### Finding the pressure that gives PtS (P4_2/mmc) a desired elastic constant C12

For PtS (P4_2/mmc), the pressure is sought at which its elastic constant C12 comes to 71 GPa, within 2 GPa, by means of PBEsol calculations performed with VASP. Calculations are available only at 0, 2.5, 5, 7.5 and 10 GPa, so the answer can be given only in terms of these settings.

A first calculation at 0 GPa gives a value of 66 GPa.

The opening run used a setting at the limit of the range, and its value turned out to be too low. This left only one side of the range open, so the search moved on to 2.5 GPa, where the value was 75 GPa. Since the target of 71 GPa falls between the results at 0 GPa and 2.5 GPa, two adjacent settings, and neither is within the tolerance, the search concludes without a match. The nearer of the two is 2.5 GPa, which gave 75 GPa, and a linear interpolation suggests that the target would be reached near 1.4 GPa.